# TaWMo2Se8 (Pmm2): adjusting biaxial strain in the (010) plane to reach a prescribed mean nearest-neighbour distance

The aim is to find the biaxial strain in the (010) plane at which the mean nearest-neighbour distance of TaWMo2Se8 (Pmm2) reaches 2.551 Å, within 0.001 Å. This is determined by a series of PBE+D3(BJ) calculations in VASP 6.6.1. Calculations are available only at the following settings: 0, +0.75, +1.5 and +2.25 %.

The search begins at 0 %, where the result is 2.541 Å. The result up to this point is too low. Given that stretching a crystal usually moves its atoms apart, the setting +1.5 % is examined next. It gives 2.551 Å. The result lies within the tolerance, so the search is concluded.